The question is at which pressure the density of Al6Sb2As3P (P3m1) reaches 3.76 g/cm³, within 0.02 g/cm³. Calculations with PBE in VASP are used to answer it. Only the settings 0, 2, 4 and 6 GPa were available for the calculations.

Starting at 4 GPa, the calculation yielded 3.85 g/cm³. Given that pressure raises the density, a value that is too high indicates on which side the next setting should lie. Accordingly, 0 GPa was chosen and gave 3.64 g/cm³. The last two results, joined by a straight line, indicate roughly 2.3 GPa. At 2 GPa, the closest setting, the result was 3.75 g/cm³. This result falls within the accepted tolerance around the target of 3.76 g/cm³. No further setting was tested.